# Search for the number of layers that gives MoS2 (P6_3/mmc) the wanted ionisation energy

The aim is to find the number of layers at which MoS2 (P6_3/mmc) has an ionisation energy of 5.91 eV (within 0.03 eV), using HSE06 calculations carried out with Quantum ESPRESSO. For every crystal, the structure entering these calculations had first been relaxed with r2SCAN+D3(BJ). Only the settings 1, 2, 3 and 5 layers were accessible in the calculations.

The search begins at 1 layer, where the result is 6.41 eV. The first run was made at one end of the available range, and its result was too high. Only settings on one side of it therefore remain, and the next run uses 2 layers, which gives 5.92 eV. That is close enough to 5.91 eV, and the search concludes after two runs.